## Finding the thickness of a film with (110) faces at which AgGaS2 (I-42d) reaches a given band gap

For AgGaS2 (I-42d), the thickness of a film with (110) faces was sought at which the band gap equalled 1.51 eV to within 0.02 eV. The runs used PBEsol in the unnamed code. Runs were possible only at the following settings: 6, 10, 14 and 18 Å.

The search began at 10 Å, which gave 1.66 eV. As the value exceeded the target and one run could not show the direction, a second run was made at 6 Å. It returned 1.80 eV. The previous step moved away from the target, so the search turned to 14 Å, on the other side. This gave 1.50 eV. This value was accepted as within the tolerance, which ended the search.